Here we search for the biaxial strain in the (001) plane at which the minimum direct gap of KLaTi2O6 (I-42m) equals 1.84 eV to within 0.01 eV, using PBE in GPAW 26.7.0. Calculations are only available at the following settings: -0.8, 0, +0.8 and +1.6 %.

The starting point is 0 %, with a result of 1.95 eV.

The value is too high. With a single run we cannot yet tell the direction, so the next run is at +1.6 %, which gives 1.84 eV. That is inside the tolerance for a target of 1.84 eV, so we stop after two runs.